The task is to find, among 12 crystals of space group P4/mmm that contain iodine, a crystal whose volume per atom is 25.045 Å³ within 0.900 Å³. Calculations with PBE in CP2K treat one candidate after another. The candidates and their known mean atomic masses are as follows.

```
candidate,mean atomic mass (u)
Rb2InAuI6,124
Cs2LiInI6,115
CsPbI2Cl,126
LuTi2S4I,66
Cd2SbI,118
Cs2AlAgI6,116
Rb2SnPbI6,126
Cs2AlAuI6,125
LaTi2S4I,61
Sn2SbI,122
YTi2S4I,55
K2ICl,60
```

Within crystals of space group P4/mmm that contain iodine, earlier results link a higher mean atomic mass to a larger volume per atom in most cases. This points the search to the next candidate.

1. First comes Cs2LiInI6, whose volume per atom is 45.400 Å³.
2. Since the value exceeds the target, YTi2S4I follows, with a lower mean atomic mass of 55 u. It yields 25.635 Å³.

That settles the search: this crystal is the one wanted.